## Density of crystals of space group Fmmm: locating a target value

Problem: which of 12 crystals of space group Fmmm has a density of 7.8 g/cm³, within 0.2 g/cm³? The density is calculated with HSE06 in the unnamed plane-wave code, one candidate at a time. The mean atomic mass is already known for each candidate and is listed below.

| candidate | mean atomic mass (u) |
|---|---|
| NiCu3O4 | 39.2 |
| AlCu5Hg2 | 93.2 |
| In3Ru2Pb | 125.6 |
| HfTaSi | 129.2 |
| Ni3CuO4 | 38.0 |
| NbMoSi | 72.3 |
| TaMoSi | 101.7 |
| TaNbSi | 100.6 |
| InRu2Pb3 | 156.4 |
| TiMoSi | 57.3 |
| ZrTaSi | 100.1 |
| Sn | 118.7 |

In earlier results for crystals of space group Fmmm, the mean atomic mass and the density mostly rise together: a higher mean atomic mass, a higher density. This trend guides the search among the candidates.

1. For In3Ru2Pb, the first candidate, the calculated density is 9.8 g/cm³.
2. Too high. Next is a crystal with a lower mean atomic mass, namely AlCu5Hg2 (93.2 u), which gives 10.7 g/cm³.
3. The result for AlCu5Hg2 moved away from the target, against the rule of thumb. The mean atomic mass is therefore not all that counts. The search continues. Since the value exceeds the target, we move to a lower mean atomic mass and take NiCu3O4, whose mean atomic mass is 39.2 u. The result is 6.2 g/cm³.
4. A line through the last two points meets the target at a mean atomic mass of about 58.4 u. TiMoSi, with 57.3 u, lies closest and yields 6.5 g/cm³.
5. The value is below the target. The next candidate, NbMoSi, has a higher mean atomic mass of 72.3 u and yields 7.9 g/cm³.

This is the crystal that was looked for. The search took five runs.